Target: a volume per atom of 31.4 Å³, within 1.0 Å³. Candidates: 16 crystals of space group P-3m1. Method: PBE in VASP, one calculation at a time. Known beforehand: the mean atomic mass of every candidate.

| candidate | mean atomic mass (u) |
|---|---|
| Tl3ICl2 | 135 |
| CaLi2O2 | 17 |
| MnH4 | 12 |
| Y3F2 | 61 |
| Sc5S | 43 |
| Cu4Mo | 70 |
| Zr7B | 81 |
| Sb5Se | 115 |
| SrW2 | 152 |
| CaB2H2 | 13 |
| V2AlN3 | 28 |
| PdPt2S6 | 77 |
| Ta2Sn3 | 144 |
| Na2CdS2 | 45 |
| PdPt3Se8 | 110 |
| Ba2MgSb2 | 108 |

For crystals of space group P-3m1, a higher mean atomic mass mostly goes with a larger volume per atom. We use this to pick the next candidate. Start with PdPt3Se8. Result: 25.4 Å³. The result is below the target. So the next pick is Tl3ICl2, with a higher mean atomic mass of 135 u. It gives 38.0 Å³. Draw a straight line through the last two results. The target falls at a mean atomic mass of roughly 122 u. Next: Sb5Se, with 115 u. It gives 31.3 Å³. That is close enough to 31.4 Å³. This crystal is the answer.